The aim is to find the pressure at which the product of resistivity and mean free path of LaS (rock salt) comes to 11.139 ×10⁻¹⁶ Ω m², within 0.009 ×10⁻¹⁶ Ω m², using r2SCAN calculations in the unnamed plane-wave code. Calculations can be carried out only at the following settings: 0, 0.5, 1, 1.5 and 2 GPa.

Starting at 0 GPa, the result is 11.281 ×10⁻¹⁶ Ω m². With the first run at the end of the available range and its result too high, all remaining candidates lie on one side. 1 GPa is tried next and gives 11.189 ×10⁻¹⁶ Ω m². Drawing a straight line through the last two results points to about 1.54 GPa. At 1.5 GPa, the nearest setting available, the result is 11.143 ×10⁻¹⁶ Ω m². The search is complete, since this value is within the tolerance.